The study seeks the pressure at which Cd3SnTe2S2 (P4/mmm) has a density of 6.21 g/cm³, within 0.01 g/cm³. We run PET-OMat-S in UPET to find it. Runs are available at 0, 0.5, 1 and 2 GPa and at no other setting.

A first calculation at 0 GPa gives 6.14 g/cm³.

The value so far is too low. Since pressure raises the density, the search moves to 1 GPa, which gives 6.26 g/cm³.

The linear estimate from the last two runs points to about 0.58 GPa, so we run at 0.5 GPa, the closest available setting. It yields 6.21 g/cm³.

The value is close enough to the target, so the search concludes after three runs.